## Which biaxial strain in the (001) plane puts the density of Zr3HfN4 (P4/mmm) where we want it

We want the biaxial strain in the (001) plane at which Zr3HfN4 (P4/mmm) has a density of 9.153 g/cm³, give or take 0.040 g/cm³. The runs below use PET-MAD-S 1.6 in UPET. For this one, runs can be done at -2.4, -1.2, 0, +1.2 and +2.4 % and nowhere in between.

A first calculation at 0 % comes out at 8.767 g/cm³. At this point the result is too low. The physics helps here: stretching a crystal usually lowers its density. So -2.4 % is the sensible next step, and it returns 9.132 g/cm³. This is within tolerance. The answer is -2.4 %, giving 9.132 g/cm³, found after two runs.